This report follows a search among 11 crystals that contain vanadium. The target is a formation energy of -0.43 eV/atom within 0.07 eV/atom, and we calculate each candidate with r2SCAN in the unnamed plane-wave code.

The table shows the volume per atom of every candidate, taken from earlier calculations.

| candidate | volume per atom (Å³) |
|---|---|
| Ti2VCN2 (P3m1) | 9.34 |
| Ta2NbVSe8 (P-1) | 22.20 |
| Ti5V (P-62m) | 16.63 |
| ZrTi2VSi8 (Amm2) | 14.51 |
| Ta2VC3 (P-3m1) | 10.43 |
| Ca3VO4 (Pm-3m) | 12.74 |
| VPb2O4 (I4/mmm) | 13.52 |
| V4Pd5 (I4/mmm) | 14.08 |
| V4Fe4BiAs3 (P-43m) | 14.43 |
| TaV5CN5 (P3m1) | 9.05 |
| TaV (P-3m1) | 16.18 |

The search relies on earlier results for crystals that contain vanadium, in which a larger volume per atom mostly comes with a higher formation energy.

1. The search begins with TaV. Its formation energy is 0.38 eV/atom.
2. The last value lies above the target, so the next candidate needs a smaller volume per atom. We choose Ca3VO4 (12.74 Å³), which gives -2.90 eV/atom.
3. By linear estimate from the last two results, the target lies near a volume per atom of 15.33 Å³. The closest remaining candidate, ZrTi2VSi8 at 14.51 Å³, gives -0.48 eV/atom.

The result for ZrTi2VSi8, -0.48 eV/atom, meets the target of -0.43 eV/atom, so we stop here.